Crystals of the WC type: selection of a candidate by mean nearest-neighbour distance

Among 17 crystals of the WC type, one with a mean nearest-neighbour distance within 0.040 Å of 2.638 Å is sought. Calculations are performed with r2SCAN in VASP for a single candidate at a time.

Known values of the mean atomic mass are listed for each candidate in the table below.

```
candidate	mean atomic mass (u)
AlW	105.4
AuPt	196.0
NiCu	61.1
ZrS	61.6
VC	31.5
HfAl	102.7
CrN	33.0
LuY	131.9
NbN	53.5
NiAg	83.3
BP	20.9
CuRu	82.3
CoCu	61.2
TiAl	37.4
MoAs	85.4
MoP	63.5
ZrAl	59.1
```

Among crystals of the WC type, a higher mean atomic mass has in earlier results mostly gone with a larger mean nearest-neighbour distance, and the selection is guided accordingly. Starting with NiCu, one obtains a mean nearest-neighbour distance of 2.475 Å. The value is below the target. A higher mean atomic mass is therefore sought, and CuRu (82.3 u) is calculated next, giving 2.619 Å. Accordingly, this is the crystal sought, and the search is concluded.